To find a crystal among 8 crystals of space group P-43m with a linear thermal expansion coefficient at 300 K of 4 ×10⁻⁶/K (within 1 ×10⁻⁶/K), I calculated candidates one at a time using PET-OMAD-S in UPET. The table below lists the Debye temperature of each candidate, as known from earlier calculations.

```
candidate	elastic Debye temperature (K)
In3BN4	505.73
Y3ScNi4Bi4	289.17
Si7Ge	513.75
In4SbAs3	224.74
Nb3VFe4Sb4	360.01
AlB3As4	510.50
Zn3BeS4	407.73
Zr3HfNi4Sn4	355.85
```

Earlier results for crystals of space group P-43m show that those with a higher Debye temperature mostly have a smaller linear thermal expansion coefficient at 300 K, which helps guide the choice. A first run on In4SbAs3 yields 6 ×10⁻⁶/K. That is too high, so a crystal with a higher Debye temperature comes next: Y3ScNi4Bi4, whose Debye temperature is 289.17 K. It gives 12 ×10⁻⁶/K. That moved away from the target for Y3ScNi4Bi4, so the rule based on Debye temperature clearly has limits. With the last result too high, AlB3As4 follows (Debye temperature 510.50 K, which is higher), and it gives 4 ×10⁻⁶/K. This crystal matches 4 ×10⁻⁶/K within tolerance, which ends the search.